### Selecting from crystals that contain boron by effective electron mass

Among 9 crystals that contain boron, one with an effective electron mass of 0.284 mₑ (tolerance 0.010 mₑ) is sought. Each candidate is calculated separately, r2SCAN in GPAW 26.7.0. Each candidate's band gap is already known from earlier calculations, as listed below.

| candidate | band gap (eV) |
|---|---|
| B3AsP2 (P3m1) | 1.259 |
| MgB2H8 (P4_2nm) | 5.841 |
| Al3BN4 (P-43m) | 4.013 |
| AlB2SbP2 (P3m1) | 0.610 |
| InAg2BSe4 (I-4) | 0.915 |
| BAs (zinc blende) | 1.383 |
| Rb4B4Se5S7 (P1) | 2.249 |
| BaAl2B2O7 (R32) | 5.257 |
| AlBSbP (P3m1) | 0.893 |

The choice of candidates follows a trend seen earlier for crystals that contain boron. Those with a larger band gap mostly have a larger effective electron mass.

1. MgB2H8 is calculated first and gives 0.601 mₑ.
2. Too high. Al3BN4, whose band gap is 4.013 eV, is smaller in band gap and gives 0.459 mₑ.
3. From the last two results on a straight line, the target lies at about 1.760 eV in band gap. The run on BAs (1.383 eV) gives 0.286 mₑ.

This crystal is the one that was looked for, and the search ends.